Reaching a chosen volume per atom in AgSbTeSe (P3m1) by adjusting biaxial strain in the (0001) plane

At which biaxial strain in the (0001) plane does the volume per atom of AgSbTeSe (P3m1) reach 26.83 Å³, within 0.06 Å³? To answer this, calculations with MACE-MPA-0 in MACE are run at several settings. A run is possible at each of -2, -1, 0, +1 and +2 %, and these are the only settings we can use.

The search opens with a run at -2 %, and the result is 26.54 Å³. The result up to this point is too low. It is known that stretching a crystal usually gives it more volume, so the setting has to be shifted accordingly, and with 0 % the calculation gives 27.11 Å³. The linear estimate based on the two most recent runs is about -1.0 %. Since -1 % is the nearest setting available, we calculate there and find 26.83 Å³. This lies within the tolerance of the target, so the search ends here.